# The mean nearest-neighbour distance of SrZr2PbO6 (Pmm2) as a function of strain along [010] under uniaxial stress: locating a target value

For SrZr2PbO6 (Pmm2), we look for the strain along [010] under uniaxial stress that gives a mean nearest-neighbour distance of 2.173 Å, accepting a deviation of 0.001 Å. The runs are done with SevenNet at the SevenNet-l3i5 level. Keep in mind that calculations are possible at 0, +0.5, +1 and +1.5 % and at no other settings.

The first run, at 0 %, gives 2.170 Å.

Known from physics: stretching a crystal usually moves its atoms apart. With the current value too low, the search moves to +0.5 % and obtains 2.173 Å.

That is close enough to the target, and no further run is needed.